Screening crystals that contain copper for a set value of maximum atomic spin moment

Which of 10 crystals that contain copper has a maximum atomic spin moment of 1.729 μB, within 0.004 μB? The maximum atomic spin moment is calculated with PW91 in FLEUR, one candidate at a time. The geometries come from an earlier relaxation with PBE. Values of the density of states near the Fermi level from earlier calculations are given below for all candidates.

```
candidate	DOS within 0.2 eV of the Fermi level (states/eV per atom)
Co3Cu (Cu3Au type)	1.094
Co2Ni3Cu2 (R3m)	1.032
Co2CuAg (P3m1)	0.579
Co2Cu4PdPt (P4mm)	0.743
AlCo2Cu (P3m1)	0.855
CoCuAu (P3m1)	0.869
InCo2Cu (P3m1)	0.837
MnFeNiCu (Pmmm)	0.923
Co3Cu2 (P-3m1)	1.322
NiCu (C2/m)	1.084
```

For crystals that contain copper, earlier results indicate that the maximum atomic spin moment is mostly smaller where the density of states near the Fermi level is higher. This serves as a guide.

Co2Cu4PdPt is calculated first and gives a maximum atomic spin moment of 1.807 μB. A value above the target calls for a higher density of states near the Fermi level. The choice is AlCo2Cu, whose density of states near the Fermi level is 0.855 states/eV per atom, and its result is 1.754 μB. A linear estimate places the target at a density of states near the Fermi level of about 0.908 states/eV per atom. Among those not yet calculated, MnFeNiCu comes closest with 0.923 states/eV per atom. It yields 3.039 μB. MnFeNiCu does not follow the expected trend, since its result lies further from the target. The density of states near the Fermi level is not the only influence. The search is continued. Since the value is too high, the search moves to a higher density of states near the Fermi level. Co3Cu2, with 1.322 states/eV per atom, gives 1.730 μB. This is the crystal sought. The search ends after four runs.